From a set of 14 crystals that contain bismuth, a crystal with a volume per atom of 35.834 Å³, within 0.800 Å³, is to be found. For this, PBE calculations in VASP are carried out on one candidate after another.

Values of mean atomic mass, already available for each candidate, are as follows.

| candidate | mean atomic mass (u) |
|---|---|
| SnBi3O (P6/mmm) | 152.3 |
| RbGeBi (P6_3/mmc) | 122.4 |
| CsBi2H4 (P4/mmm) | 79.3 |
| EuBi (WC type) | 180.5 |
| BiO5 (F-43m) | 48.2 |
| NdBi2S3 (P6mm) | 109.7 |
| BiSb2O2 (I4/mmm) | 96.9 |
| NbBiF (P4/mmm) | 107.0 |
| GaBiP4 (F-43m) | 67.1 |
| Zr2BiN2 (P4mm) | 83.9 |
| CsBi3 (I4/mmm) | 190.0 |
| Sn2Bi2Te (P-3m1) | 156.6 |
| InBiO2 (P3m1) | 88.9 |
| BiAsSe (P4/mmm) | 121.0 |

Earlier results for crystals that contain bismuth show that those with a higher mean atomic mass mostly have a larger volume per atom. This guides the choice of candidates. The first candidate is Sn2Bi2Te, with a calculated volume per atom of 32.802 Å³. The result lies below the target. Moving to a higher mean atomic mass, the next candidate is EuBi (180.5 u), which gives 36.058 Å³. This crystal is therefore the one sought, and the search ends here.